The target was a density of 5.65 g/cm³ for CaMg2Bi2 (P-3m1), with a tolerance of 0.01 g/cm³, and the setting to find was the strain along [0001] under uniaxial stress. All runs used r2SCAN in VASP. I was limited to runs at -1.5, 0, +1.5 and +3 %, so no intermediate settings were tried.

Starting at 0 %, I got 5.60 g/cm³. With the result too low, I used the fact that stretching a crystal usually lowers its density to pick the side of the next step. -1.5 % gave 5.65 g/cm³. That matched the target of 5.65 g/cm³ within the tolerance, so I stopped.